### Search for a prescribed elastic constant C11 among crystals that contain silicon

Which of 12 crystals that contain silicon has an elastic constant C11 of 76.2 GPa, within 10.0 GPa? We calculate the elastic constant C11 one candidate at a time with r2SCAN+D3(BJ) in the unnamed plane-wave code. Each candidate's mean nearest-neighbour distance, taken from earlier calculations, is listed in the table.

| candidate | structure | mean nearest-neighbour distance (Å) |
|---|---|---|
| SiO2 | CdI2 type | 1.79 |
| MoSiSn | P3_212 | 2.72 |
| Ba2TiSiO6 | Fm-3m | 2.05 |
| ScSiSe3 | P-31m | 2.37 |
| SiSe2 | CdI2 type | 2.46 |
| Mg2HfSiO6 | R3 | 1.87 |
| SiS2 | CdI2 type | 2.30 |
| ScSiTe3 | P-31m | 2.55 |
| TiCd2SiO6 | Fm-3m | 1.95 |
| ScSiS3 | P-31m | 2.23 |
| SiS2 | P4_2/nmc | 2.15 |
| Mg2TiSiO6 | R3 | 1.85 |

Guided by earlier results, in which crystals that contain silicon with a larger mean nearest-neighbour distance mostly show a lower elastic constant C11, the search proceeds accordingly. First, SiS2 (CdI2 type) is calculated: 217.1 GPa. This is too high, so a crystal with a larger mean nearest-neighbour distance follows: ScSiTe3 (2.55 Å), giving 80.5 GPa. This crystal fulfils the requirement, and the search is complete after two runs.